Matching a wanted Young's modulus within crystals of three elements

This search looks among 11 crystals of three elements for one whose Young's modulus equals 40 GPa, within 10 GPa. Candidates are calculated one after the other with PET-OMAD-S+D3(BJ) in UPET.

For each candidate, the volume per atom is already known from previous calculations and is listed below.

| candidate | volume per atom (Å³) |
|---|---|
| NaCdP (P6_3mc) | 23.59 |
| TaNb3P4 (Cc) | 15.01 |
| Ga4As3P (Amm2) | 21.36 |
| Zn2IN (P3m1) | 18.48 |
| AlIn2As3 (C222) | 25.51 |
| In5As2P3 (Imm2) | 25.71 |
| Si7SnC8 (Pm) | 10.79 |
| YSc6N7 (R-3m) | 11.29 |
| Al2SeS (R3m) | 21.81 |
| GeSn5C6 (P31m) | 14.90 |
| ZnGeN2 (R3m) | 11.27 |

The choice of candidates is guided by earlier results for crystals of three elements: there, a larger volume per atom mostly comes with a lower Young's modulus.

For the first candidate, GeSn5C6, the calculation gives 221 GPa. Since the value is too high, a candidate with a larger volume per atom is chosen next. This is Al2SeS, whose volume per atom is 21.81 Å³, and its result is 60 GPa. The last two results, joined by a straight line, meet the target at a volume per atom of about 22.67 Å³. Of the remaining crystals, NaCdP (23.59 Å³) is closest. It gives 47 GPa. This value matches 40 GPa within the tolerance, so this crystal is the one that was looked for.